The minimum direct gap of 10 crystals of four elements is to be calculated with PBEsol in CP2K 2026.2, one candidate at a time, until one meets 1.464 eV within 0.200 eV. Values of the volume per atom from earlier calculations are available for all candidates and appear in the table that follows.

```
candidate	structure	volume per atom (Å³)
RbMg2TlF6	P4/mmm	13.79
ZnCdHg2S4	Cm	23.85
La2LuY3O9	P3m1	14.17
ZrHfSe2O2	Pmm2	19.60
LiCNO	R3m	10.87
ZnGa2SiN4	I-42m	10.93
Sr2ZrTiO6	Fm-3m	13.01
BaCaTi2O6	P4mm	12.19
NaLiTa2O6	Cmmm	11.49
BaCaSn2O6	P4/mmm	14.09
```

Since earlier results for crystals of four elements show a larger volume per atom mostly accompanying a smaller minimum direct gap, the search among them relied on this tendency.

Starting with LiCNO, the calculated minimum direct gap is 4.837 eV. Since the result lies above the target, we turn to a crystal with a larger volume per atom, namely ZnCdHg2S4 (23.85 Å³), which yields 0.241 eV. From the last two results, a linear estimate suggests a volume per atom of about 20.40 Å³. Among the remaining crystals, ZrHfSe2O2 (19.60 Å³) lies nearest and gives 0.534 eV. This is too low, so a crystal with a smaller volume per atom comes next: La2LuY3O9, whose volume per atom is 14.17 Å³. It gives 3.981 eV. After four runs, no untried candidate remains with a volume per atom between 14.17 Å³ and 19.60 Å³, which is the interval where the results and the guiding rule place the wanted crystal. Of the crystals computed, ZrHfSe2O2 came closest, with 0.534 eV.